Screening crystals that contain caesium by refractive index

Goal: a refractive index of 1.606, to within 0.020. The candidates are 11 crystals that contain caesium. LDA calculations in Quantum ESPRESSO are run for one at a time. The structures were relaxed beforehand with PBEsol, a different method. The band gap of every candidate is known from earlier calculations. Here they are.

| candidate | structure | band gap (eV) |
|---|---|---|
| Cs2LiLaCl6 | Fm-3m | 4.8 |
| CsKCd2Cl6 | Fm-3m | 1.5 |
| CsKHCl | P4mm | 2.6 |
| Cs2O | R-3m | 0.8 |
| Cs2GeCl6 | Fm-3m | 2.0 |
| CsHF2 | I4/mcm | 6.3 |
| CsN3 | P4/mmm | 3.6 |
| Cs2SiF6 | Fm-3m | 7.0 |
| Cs3BrCl2 | P-6m2 | 4.2 |
| CsMgF3 | cubic perovskite | 6.8 |
| Cs3AlF6 | Fm-3m | 6.3 |

The choice is guided by earlier results. In crystals that contain caesium, a larger band gap mostly comes with a lower refractive index.

The search begins with CsKHCl. It gives 1.641. Too high. We move to a larger band gap and pick CsN3 (3.6 eV). The result is 1.654. This goes against the rule of thumb. CsN3 moved the result away from the target. Other factors matter besides band gap. The search continues. Being too high, this pointed to a crystal with a larger band gap. The choice was Cs3BrCl2, with 4.2 eV, and it gave 1.617. Close enough. This is the crystal with a result near 1.606, and no more candidates are needed.